I am looking for a crystal among 11 crystals that contain tin whose volume per atom is 11.185 Å³, give or take 0.600 Å³. Each candidate is calculated separately with SevenNet-l3i5 in SevenNet.

The mean atomic mass is already known for every candidate and is listed below.

| candidate | structure | mean atomic mass (u) |
|---|---|---|
| HfSnS4 | I4_1/a | 70.9 |
| KNaLa2Sn4O12 | Pmm2 | 50.3 |
| SrTi2SnO6 | R32 | 39.8 |
| MgSn2Pb3Se6 | P3m1 | 113.1 |
| Si3GeSn2 | I-4m2 | 65.7 |
| AgPd2Sn | Heusler | 109.9 |
| Si2Ge3Sn3 | P3m1 | 78.8 |
| Mg4SiGeSn2N8 | P1 | 34.2 |
| Ti3SnO8 | Cmmm | 32.5 |
| Zr2HfSnO8 | I-4 | 50.6 |
| Cu2AuSn | F-43m | 110.7 |

For crystals that contain tin, earlier results link a higher mean atomic mass to a larger volume per atom in most cases. That guided which candidate I took.

I began with Si2Ge3Sn3. Its volume per atom comes out as 27.057 Å³.

That is too high, so the next candidate should have a lower mean atomic mass. I chose Ti3SnO8, whose mean atomic mass is 32.5 u. It gives 11.187 Å³.

The result meets the target value 11.185 Å³, so this is the crystal I was looking for.